For Y (hcp), the question is what pressure gives a c-axis product of resistivity and mean free path of 6.39 ×10⁻¹⁶ Ω m², within 0.05 ×10⁻¹⁶ Ω m². Runs at different settings were calculated in Quantum ESPRESSO with PBE. Calculations can only be carried out at the following settings: 0, 2, 4 and 8 GPa.

At 2 GPa, the first calculation gives 6.17 ×10⁻¹⁶ Ω m². The result lies below the target, but with only one run it is not clear which way to move. A second run at 4 GPa gives 5.81 ×10⁻¹⁶ Ω m².

The last two results suggest, using a straight line, that the target lies at about 0.8 GPa. The run at 0 GPa, the nearest available setting, gives 6.37 ×10⁻¹⁶ Ω m². This is within the tolerance of the target, so the search ends here.